# Crystals of four elements with a desired formation energy

Among 9 crystals of four elements, we seek one with a formation energy of -1.468 eV/atom ± 0.070 eV/atom, computing candidates in turn with MACE-MPA-0 using MACE 0.3.16.

From earlier calculations, the candidates have the following mean nearest-neighbour distances:

```
candidate   structure  mean nearest-neighbour distance (Å)
HfSi2SnC2        P3m1                                 2.15
Hf2TiWN4         P2/m                                 2.19
Sc4ZnCdO8         R3m                                 2.05
TlSn2SbO6        Amm2                                 2.13
HfCoSi2Ge2        R3m                                 2.40
Lu3GeN3O2        Fmm2                                 2.01
TiCo3Ir3Mo      P-4m2                                 2.63
CaCdAsI          Pmm2                                 2.77
Ba2SnPbO6       Fm-3m                                 2.28
```

The choice is guided by earlier results for crystals of four elements: those with a larger mean nearest-neighbour distance mostly have a higher formation energy.

HfSi2SnC2 is tried first, with a formation energy of 0.358 eV/atom.

Since the value lies above the target, we turn to Lu3GeN3O2, whose mean nearest-neighbour distance is smaller at 2.01 Å. It gives -1.921 eV/atom.

Linear estimation suggests a mean nearest-neighbour distance of about 2.04 Å. Among those left, Sc4ZnCdO8 (2.05 Å) is closest, with a result of -2.926 eV/atom.

The step to Sc4ZnCdO8 went the wrong way, showing that the mean nearest-neighbour distance is not all that counts. We continue. Since the value lies below the target, we turn to TlSn2SbO6, whose mean nearest-neighbour distance is larger at 2.13 Å. It gives -1.451 eV/atom.

The search stops here: this is the crystal sought.